Finding the biaxial strain in the (100) plane at which TaNbVN3 (Pm) reaches a target volume per atom

We want the biaxial strain in the (100) plane at which TaNbVN3 (Pm) has a volume per atom of 10.62 Å³, give or take 0.04 Å³. To find it we run PBE calculations with VASP. We're limited here, because the only settings available for a run are -2.4, -1.2, 0, +1.2 and +2.4 %.

We start at 0 %, which gives 10.24 Å³.

What we have so far is too low. Physics helps here: stretching a crystal usually gives it more volume. Following that, the next setting is +2.4 %, and it gives 10.61 Å³. So we have hit the target of 10.62 Å³ within the tolerance, and it took two runs in total.